For GaInP2 (P3m1), the goal is a band gap of 1.119 eV, with a tolerance of 0.020 eV. The setting to vary is the biaxial strain in the (0001) plane, and each run is an r2SCAN calculation in VASP 6.6.1. The available runs cover -2.4, -1.2, 0, +1.2 and +2.4 % and nothing in between.

The first run, at 0 %, gives 1.026 eV. The value is below the target. One point gives no direction, so we try +1.2 % next and get 0.914 eV.

A linear estimate based on the last two runs lands at about -1.0 %, so the next run uses -1.2 %, the nearest available setting. It gives 1.119 eV. This result falls inside the tolerance, and the search stops here.